Among 13 crystals that contain magnesium, I'm looking for one whose minimum direct gap comes to 0.97 eV, within 0.20 eV. Method: RPBE in GPAW 26.7.0, one candidate per run. Before these calculations, the structures had been relaxed with PBE.

For reference, the mean atomic mass of each candidate, known beforehand:

| candidate | structure | mean atomic mass (u) |
|---|---|---|
| Mg2SiSnO6 | R3 | 29.14 |
| Mg7ZnO8 | P2/m | 22.72 |
| Mg2HfTiO6 | Pmm2 | 37.10 |
| MgCd2O3 | P3m1 | 49.52 |
| MgCdO2 | P4/mmm | 42.18 |
| BaSrCaMgSi2O8 | P3m1 | 33.82 |
| Mg3Zn2Cd3O8 | Pmm2 | 41.81 |
| Mg3ZnSe2S2 | I4/mmm | 45.04 |
| Mg2HfSiO6 | R3 | 35.12 |
| Mg4Te2SeS | P4/mmm | 57.93 |
| MgZn3O4 | Pm-3m | 35.56 |
| Mg2ZrSiO6 | R3 | 26.39 |
| MgCd2Te3 | P3m1 | 105.32 |

Earlier results for crystals that contain magnesium show that those with a higher mean atomic mass mostly have a smaller minimum direct gap. That guides which candidate to try. The first run is for Mg2HfSiO6: 5.05 eV. The result is above the target, so the next candidate should have a higher mean atomic mass. MgCd2Te3 has 105.32 u and comes out at 1.12 eV. That matches the target of 0.97 eV, and the search is done after two runs.